At what biaxial strain in the (001) plane is the mean nearest-neighbour distance of NbRu3 (Cu3Au type) equal to 2.661 Å, within 0.003 Å? PBE+D3(BJ) calculations in the unnamed code give the answer. The search is limited to -2.4, -1.6, -0.8 and 0 %, as runs at other settings are not possible.

The first run, at 0 %, gives 2.728 Å.

The current value is too high. It is known that stretching a crystal usually moves its atoms apart. This points to -0.8 %, and the run there gives 2.707 Å.

A straight line through the last two runs reaches the target at about -2.55 %. The nearest available setting is -2.4 %, which gives 2.663 Å.

Close enough to the target. Search finished after three runs.